Sought: a crystal among 9 crystals of three elements whose longitudinal speed of sound is 8.34 km/s, within 0.20 km/s. The longitudinal speed of sound is obtained with PET-OMAD-S in UPET, for one candidate at a time. The following table gives the known mean atomic mass of each candidate.

| candidate | mean atomic mass (u) |
|---|---|
| Mg6BiSb3 (Cm) | 72.01 |
| Sc4InN5 (R-3m) | 36.47 |
| ZrTiC2 (C2/m) | 40.78 |
| Y3AgIr2 (P-3m1) | 126.50 |
| CdPb4Te5 (I4/m) | 157.92 |
| VWC (Pmn2_1) | 82.26 |
| TiMo2B6 (R-3m) | 33.85 |
| YPd2Si2 (I4/mmm) | 71.58 |
| GaB2P3 (P3m1) | 30.71 |

Earlier results for crystals of three elements show that those with a higher mean atomic mass mostly have a lower longitudinal speed of sound. This was used to guide the choice of candidates. The search begins with TiMo2B6, which gives 8.56 km/s. A crystal with a higher mean atomic mass is required, as the last value is too high. Sc4InN5, whose mean atomic mass is 36.47 u, yields 8.35 km/s. The target 8.34 km/s is thereby met, so this crystal was taken as the one looked for.